### FeCo3Pt4 (P-4m2): volume per atom against biaxial strain in the (001) plane

For FeCo3Pt4 (P-4m2), the volume per atom depends on the biaxial strain in the (001) plane. Using PBEsol in VASP 6.6.1, we search for the biaxial strain in the (001) plane that gives 13.107 Å³, within 0.010 Å³. Consider only -0.75, 0, +0.75 and +1.5 %, since runs at any other setting are not possible here.

The first run, at 0 %, gives 13.020 Å³.

The current result is too low. It is known that stretching a crystal usually gives it more volume. The search therefore moves to +0.75 %, which gives 13.101 Å³.

This meets the target of 13.107 Å³ within the tolerance. The search ends after two runs.